CuAg (P3m1): the thickness of a film with (11-20) faces that gives a chosen surface energy

This section asks which thickness of a film with (11-20) faces gives CuAg (P3m1) a surface energy of 1.32 J/m², within 0.01 J/m², and answers it with PBEsol calculations in Quantum ESPRESSO. Calculations can be done at 4.1, 5.5, 6.9 and 8.2 Å and at no other setting.

The first value, obtained at 6.9 Å, is 1.26 J/m². The result falls short of the target, and a single run gives no direction. A second run at 5.5 Å yields 1.32 J/m². The result lies close enough to 1.32 J/m², so the search stops after two runs.